**Search among crystals that contain germanium for a target refractive index**

Sought is a crystal among 14 crystals that contain germanium whose refractive index is 2.15 (within 0.03). Candidates are calculated one after the other with PBEsol, using VASP.

For reference, band gap is listed below for all candidates, taken from calculations made earlier.

```
candidate	band gap (eV)
SiGe2SnO8 (C2)	2.906
Li2GeTeO6 (R3)	3.207
Ti2GePbO6 (P4mm)	1.280
HfTi2GeO8 (Pmm2)	1.953
HfTi2GeO8 (P3)	3.563
Ti3GeO8 (P3m1)	3.521
HfGeO4 (F-43m)	4.643
ZrGeO4 (Pc)	3.547
GeO2 (P6_3/mmc)	2.858
MgGeO3 (R32)	2.977
Ge2N2O (Imm2)	2.666
HfSi2GeO8 (I-4m2)	1.613
SiGe2SnO8 (P-1)	1.779
Si5GeN8 (F-43m)	3.415
```

Previous calculations on crystals that contain germanium mostly show a lower refractive index for those with a larger band gap. The search was guided accordingly.

A first calculation for HfTi2GeO8 (Pmm2) yields 2.32. The result is above the target. GeO2, whose band gap is larger (2.858 eV), is calculated next, and 1.54 is obtained. The result is below the target. Ge2N2O, whose band gap is smaller (2.666 eV), is calculated next, and 2.04 is obtained. Search outcome: no match. According to the guiding rule and the values computed so far, the wanted crystal should have a band gap in the range 1.953 eV to 2.666 eV. No candidate left untested falls within this range. The closest value, 2.04, was given by Ge2N2O.